The question is which of 8 crystals of space group I-4m2 that contain lead has a density of states near the Fermi level of 0.55 states/eV per atom, within 0.01 states/eV per atom. The density of states near the Fermi level is calculated with PBE in GPAW, one candidate at a time. Known values of the mean nearest-neighbour distance from earlier calculations are listed for all candidates.

```
candidate  mean nearest-neighbour distance (Å)
SiPb                                      2.89
Ge3SnPb2                                  2.74
GePb3C2                                   2.43
GePb                                      2.97
Ga2PbTe4                                  2.79
SnPb                                      3.16
Ge2Pb3C                                   2.59
GaPb                                      2.97
```

Earlier results cover crystals of space group I-4m2 that contain lead. Within this group, the density of states near the Fermi level is mostly higher when the mean nearest-neighbour distance is larger. This trend guides the next choice. First, Ge2Pb3C is tried. Its density of states near the Fermi level is 0.33 states/eV per atom. Too low. The next pick is SiPb, whose mean nearest-neighbour distance is larger, at 2.89 Å. It gives 0.49 states/eV per atom. Since the value is too low, GePb follows. Its mean nearest-neighbour distance of 2.97 Å is larger. The calculation gives 0.55 states/eV per atom. The condition is fulfilled by this crystal. No further candidates are examined.